Locating a wanted elastic constant C13 among crystals of four elements

Among 10 crystals of four elements, which one has an elastic constant C13 of 40.62 GPa to within 3.00 GPa? I find out by calculating candidates one by one with PET-MAD-S 1.6, in UPET. The following table collects the mean nearest-neighbour distances of the candidates, taken from earlier calculations.

| candidate | structure | mean nearest-neighbour distance (Å) |
|---|---|---|
| Al2InPN2 | P3m1 | 2.04 |
| B5SbAsP3 | R3m | 2.00 |
| Zn6TeSe2S3 | P3m1 | 2.39 |
| YScIn2N4 | P3m1 | 2.15 |
| MgCuPCl | I-4m2 | 2.47 |
| CaGa2GeTe | P6_3mc | 2.67 |
| AlGa2PN2 | P3m1 | 2.00 |
| Al2In4PN5 | P3m1 | 2.08 |
| Mg5Hg3SeS7 | P3m1 | 2.49 |
| Mg3Hg3Te4Se2 | P3m1 | 2.73 |

In earlier results for crystals of four elements, crystals with a larger mean nearest-neighbour distance mostly had a lower elastic constant C13. I rely on this when picking the next candidate.

AlGa2PN2 comes first and gives 94.78 GPa. Since the result lies above the target, I choose a candidate with a larger mean nearest-neighbour distance. It is Mg5Hg3SeS7 (2.49 Å), and the result is 39.02 GPa. So this is the crystal the search was meant to find.